Using PBEsol in VASP 6.6.1, we will search for the strain along [001] under uniaxial stress at which the volume per atom of Al3Ga3As5N (Pm) comes to 20.16 Å³, allowing a deviation of 0.02 Å³. In this tutorial, the only settings we can run are -2.4, -1.2, 0, +1.2 and +2.4 %.

As a first run, we take 0 %. This gives 20.27 Å³.

So far the value is too high. Since stretching a crystal usually gives it more volume, the next setting should lie on the side this points to, so we try -2.4 %. It gives 20.04 Å³.

From the last two runs, a linear estimate puts the target at roughly -1.1 %. We take -1.2 %, the nearest available setting, and obtain 20.16 Å³.

This result is close enough to the target of 20.16 Å³, and the search stops here after three runs.